# Finding a target mean nearest-neighbour distance in crystals of three elements

Among 16 crystals of three elements, we look for a mean nearest-neighbour distance of 3.4408 Å within 0.0500 Å. Candidates are run one after another, with PET-OMat-S in UPET.

Known values of the mean atomic mass for the candidates:

| candidate | mean atomic mass (u) |
|---|---|
| Ba2InBi (Amm2) | 150 |
| SiSn2Pb (R3m) | 118 |
| InAgAu3 (P3m1) | 163 |
| CdSb2O6 (P-31m) | 50 |
| Pd5PtSi3 (Amm2) | 90 |
| MnFePd2 (Pmmm) | 81 |
| InAuSn2 (Heusler) | 137 |
| Al3GaSb4 (P3m1) | 80 |
| Pb2SeS (P4/mmm) | 131 |
| ZrSiS (P4/nmm) | 50 |
| Hf4CN3 (I4/mmm) | 96 |
| BaAlPt (P-6m2) | 120 |
| MnCdSb2 (P4/nmm) | 103 |
| Si2Ge3Sn (Imm2) | 65 |
| CaZn3Pd2 (Cmmm) | 75 |
| LiNbO3 (Amm2) | 30 |

Among crystals of three elements, mean atomic mass and mean nearest-neighbour distance mostly rise together: a higher mean atomic mass tends to mean a larger mean nearest-neighbour distance. This guides our choice.

The search begins with Al3GaSb4. The result is 2.6942 Å. Since the result is too low, the next candidate has a higher mean atomic mass: Ba2InBi, at 150 u, giving 3.4263 Å. The result meets the target of 3.4408 Å, so this is our crystal.